The task: find one of 8 crystals of space group I4/mmm whose density is 22.5 g/cm³, within 0.2 g/cm³. We calculate candidates one by one with PBEsol in VASP 6.6.1. The table gives the known mean atomic mass of each candidate.

| candidate | mean atomic mass (u) |
|---|---|
| TiH2 | 16.6 |
| Os | 190.2 |
| LiCl | 21.2 |
| Be | 9.0 |
| Mg3Te | 50.1 |
| YC2 | 37.6 |
| SrB4 | 26.2 |
| Cd3Se | 104.1 |

For crystals of space group I4/mmm, earlier results link the two properties: when the mean atomic mass is higher, the density is mostly higher. We choose candidates with this in mind.

The search begins with Be, at a density of 1.9 g/cm³.

The result lies below the target. The next candidate needs a higher mean atomic mass. We take Os (190.2 u) and get 22.6 g/cm³.

So this crystal is the one we want. The search ends.